The aim is to find the pressure giving AlFe3 (Fm-3m) a lattice parameter a of 5.634 Å, accurate to 0.005 Å. Each run is a PBEsol calculation in VASP 6.6.1. We can run calculations at 0, 2.5, 5 and 10 GPa and at no other settings.

Starting at 0 GPa, the result is 5.662 Å.

The value so far is too high. Since pressure usually shortens the lattice parameters, the next run moves to 5 GPa, which gives 5.614 Å.

A straight line through the last two runs reaches the target at about 2.9 GPa. The nearest available setting is 2.5 GPa, which gives 5.637 Å.

The result lies within the tolerance, which ends the search after three runs.